# Band gap of SiC (wurtzite) as a function of thickness of a hydrogen-capped film with (10-10) faces

The aim here is to find the thickness of a hydrogen-capped film with (10-10) faces at which SiC (wurtzite) has a band gap of 3.9 eV, give or take 0.1 eV. Each run uses r2SCAN in VASP. The available settings are limited to 5.4, 8, 10.7 and 13.4 Å.

We start at 10.7 Å, which gives 3.1 eV.

The result falls short of the target. To see which way to go, a second run at 5.4 Å follows, giving 3.9 eV.

That falls within tolerance, which finishes the search in two runs.